Calculations with PBE in CP2K are used to find the biaxial strain in the (010) plane at which the volume per atom of CoMo2S4 (C2/m) comes to 15.21 Å³, allowing a deviation of 0.02 Å³. The available settings are restricted to -2.25, -1.5, -0.75 and 0 %, and no intermediate values can be computed.

The first run, at 0 %, gives 15.36 Å³. The next run uses -1.5 % and gives 15.05 Å³. This setting was chosen because the value so far was too high, and stretching a crystal usually gives it more volume. On a linear estimate from the preceding two runs, the target should be met near -0.73 %. The next run is at -0.75 %, the nearest setting available, and gives 15.21 Å³. It agrees with the target of 15.21 Å³ within the tolerance, which concludes the search.

The table below records each run in the sequence in which it was performed.

<table>
<tr><th>strain (%)</th><th>volume per atom (Å³)</th></tr>
<tr><td>0</td><td>15.36</td></tr>
<tr><td>-1.5</td><td>15.05</td></tr>
<tr><td>-0.75</td><td>15.21</td></tr>
</table>